The volume per atom at which ZrN (rock salt) reaches the target pressure

The aim is to find the volume per atom at which ZrN (rock salt) has a pressure of -9.8 GPa, to within 0.7 GPa. Each run uses PBEsol+D3(BJ) in VASP 6.6.1. Only the settings 11.085, 11.254, 11.778, 11.918 and 12.009 Å³ can be computed.

Starting at 11.918 Å³, the calculation returns -8.1 GPa. The current result is too high, and a smaller volume means a higher pressure. This points to 12.009 Å³ as the next setting. The run there gives -9.9 GPa.

The search ends here, after two runs. The result is within the tolerance. Exactly -9.8 GPa would correspond, by interpolation, to about 12.0039 Å³.